This section describes a search for the biaxial strain in the (10-10) plane that brings the mean nearest-neighbour distance of LiTaO3 (R3c) to 1.943 Å, within 0.001 Å. All runs use PBEsol in the unnamed code. The set of admissible settings is restricted to -1.6, -0.8, 0, +0.8 and +1.6 %.

Starting at 0 %, the value obtained is 1.940 Å.

With the value too low, the relation that stretching a crystal usually moves its atoms apart determines the side on which to continue. The run at +1.6 % returns 1.943 Å. The result matches the target within the tolerance, and the workflow stops after two runs.